### Elastic constant C11 across a set of crystals that contain calcium

Using MACE-MPA-0+D3(BJ) in MACE 0.3.16, the elastic constant C11 of 11 crystals that contain calcium is calculated one candidate at a time until one lies within 10 GPa of 123 GPa. Values of the mean nearest-neighbour distance for all candidates were available from earlier calculations and are collected below.

```
candidate           structure  mean nearest-neighbour distance (Å)
CaMgPCl                   R3m                                2.667
CaZrO3       cubic perovskite                                2.241
CaPbO3                    R-3                                2.185
CaMg2Sb2                P-3m1                                2.907
Ca2TiSnO6              P4/mmm                                2.116
CaSn3Se4                Pm-3m                                2.979
CaZn2O3                  P3m1                                2.028
Ba2Ca2BiAsS              I4mm                                2.960
BaCaTi2O6               Fm-3m                                2.133
CaSn3S4                 Pm-3m                                2.884
CaTi3Pb2O9               P4mm                                2.011
```

Since earlier results for crystals that contain calcium mostly pair a larger mean nearest-neighbour distance with a lower elastic constant C11, the candidates are chosen accordingly.

We start with Ca2TiSnO6, which gives 304 GPa. This is too high, so a crystal with a larger mean nearest-neighbour distance is next: CaSn3S4, with a mean nearest-neighbour distance of 2.884 Å. It gives 124 GPa. This result lies within the tolerance, so this crystal is the one looked for.